The question is at which biaxial strain in the (0001) plane the volume per atom of In2CuGeO6 (P-6m2) reaches 11.584 Å³, within 0.020 Å³. I answered it with calculations using PBEsol in VASP 6.6.1. The available runs are at -2.4, -1.2, 0, +1.2 and +2.4 %, and computing at any other setting was not possible.

A first run at +1.2 % yields 11.820 Å³. The value so far is too high. Since stretching a crystal usually gives it more volume, the next setting to try is 0 %, which gave 11.703 Å³.

From a linear estimate through the last two runs, the target should be near -1.2 %. The closest available setting, -1.2 %, gives 11.585 Å³. So -1.2 % does it, giving 11.585 Å³, within range of 11.584 Å³, after three runs.